## Searching crystals of space group P-43m that contain nitrogen for a given volume per atom

Task: among 12 crystals of space group P-43m that contain nitrogen, find one with a volume per atom of 15.28 Å³, within 0.30 Å³. The volume per atom is calculated one candidate at a time with PBEsol in VASP.

For all candidates, the mean atomic mass is available beforehand:

```
candidate	mean atomic mass (u)
In4SbN3	78
AlB3N4	14
Ga4AsN3	49
Ga3InN4	48
Mg4ZrN4	27
Sc3InN4	38
Ga3SbN4	48
Ti3AlN4	28
ScIn3N4	56
Au4BrN	147
Al3InN4	31
Cu4NF	48
```

In earlier results on crystals of space group P-43m that contain nitrogen, mean atomic masses and volumes per atom mostly rise together: a higher mean atomic mass, a larger volume per atom. That guides the choice.

1. The first candidate is Al3InN4. Its volume per atom comes out as 11.58 Å³.
2. Too low. A crystal with a higher mean atomic mass comes next: ScIn3N4, at 56 u. It gives 15.17 Å³.

This is the crystal that was looked for.